Here we're looking for the strain along [0001] under uniaxial stress that gives InSb (wurtzite) a uniaxial stress of -1.2 GPa, within 0.2 GPa. The calculations are done with PBEsol in VASP 6.6.1. The runs are limited to -2.4, -1.2, +1.2 and +2.4 %, with nothing in between.

First try: -2.4 %, which gives -1.7 GPa.

So far the result is too low. The physics helps here: more stretching needs more tensile stress. Following that, we pick -1.2 %, which comes out at -0.9 GPa.

So the search ends without a match. The settings -2.4 % and -1.2 % sit next to each other and bracket -1.2 GPa, yet both miss the tolerance. The best we have is -1.2 % with -0.9 GPa, and interpolating linearly puts the target at roughly -1.6 %.